The lattice parameter a of TiC (rock salt) depends on the pressure. The setting at which it reaches 4.310 Å, within 0.003 Å, is located here by calculations with rSCAN in GPAW. Calculations can be performed only at the following settings: 0, 2.5, 5 and 10 GPa.

At 5 GPa, the starting point, the result is 4.297 Å. The value obtained so far is too low. Since pressure usually shortens the lattice parameters, the next run is made at 2.5 GPa, which gives 4.309 Å. This value lies within the tolerance, so no further runs are needed.